## Finding the biaxial strain in the (001) plane that gives TaNbN2 (Pmm2) a target density

At what biaxial strain in the (001) plane does the density of TaNbN2 (Pmm2) come to 11.26 g/cm³, within 0.02 g/cm³? To find out, we ran PBEsol calculations in VASP 6.6.1 at several settings. Because runs can only be done at 0, +1, +2 and +3 %, the question has to be settled at one of these settings.

At 0 %, the first calculation yields 11.76 g/cm³. Our current value is too high. Physics points the way here: stretching a crystal usually lowers its density. Following that, we moved to +1 % and obtained 11.60 g/cm³. A linear estimate based on the last two runs suggests about +3.1 %, so the next run is at +3 %, which comes out at 11.27 g/cm³. That is close enough to the target of 11.26 g/cm³, and no further runs are needed.